It was to be determined at which strain along [010] under uniaxial stress the band gap of Ta2O5 (Cmmm) comes to 4.700 eV within 0.006 eV. Calculations were performed with GPAW at the PBE0@PBE level. Structural relaxation had been performed with PBEsol before the calculations reported here. For this search, computations are limited to the settings -1.5, -0.75, 0, +0.75 and +1.5 %.

A first calculation was made at 0 %, yielding 4.641 eV. The first value lies below the target. To establish which way to proceed, a second run was carried out at +1.5 %. The result was 4.702 eV. This lies within the tolerance, and the search is ended. Interpolation between the runs places the exact target of 4.700 eV at about +1.451 %.